Calculations with rigid-ion Morse in LAMMPS serve to find the pressure that brings the density of SrO (rock salt) to 5.548 g/cm³, to within 0.030 g/cm³. Calculations are available only at 0, 3, 6, 9 and 12 GPa, so the answer must be chosen from these settings.

A first calculation at 3 GPa yields 5.238 g/cm³.
Because pressure raises the density, a value that is too low calls for a move to 9 GPa. That setting gives 5.547 g/cm³.
This agrees with the target of 5.548 g/cm³ within the tolerance, so the search ends after two runs.